Finding a crystal with a set product of resistivity and mean free path among crystals that contain hafnium

Which of these 10 crystals that contain hafnium has a product of resistivity and mean free path of 14.473 ×10⁻¹⁶ Ω m², within 0.300 ×10⁻¹⁶ Ω m²? To answer that, the candidates were calculated one at a time with PBEsol in VASP 6.6.1. We already have the volume per atom of each candidate from previous calculations. They are:

```
candidate  structure  volume per atom (Å³)
HfTiPC        P4/mmm                13.980
HfTi2CN2       P-3m1                10.272
HfAl2         I4/mmm                17.512
HfNbMo2C2       P3m1                13.397
Hf2TaC2N       P-3m1                11.493
Hf3CN2        I4/mmm                11.625
YHf             C2/m                25.384
HfTaCN        P4/mmm                11.163
Hf2NbN3        P-3m1                11.047
Hf2Al3Ni        R-3m                15.892
```

Earlier results for crystals that contain hafnium show that those with a larger volume per atom mostly have a larger product of resistivity and mean free path. That gives a sensible way to choose which candidate to try. I started with HfTiPC, which gives 11.661 ×10⁻¹⁶ Ω m². Too low, so the next choice is a crystal whose volume per atom is larger. That is HfAl2, at 17.512 Å³, and it comes out at 12.635 ×10⁻¹⁶ Ω m². A linear estimate from the last two runs gives a volume per atom of roughly 24.177 Å³. The nearest crystal still available is YHf (25.384 Å³), with a result of 14.324 ×10⁻¹⁶ Ω m². This is close enough to the target of 14.473 ×10⁻¹⁶ Ω m², so the search ends here, after three runs.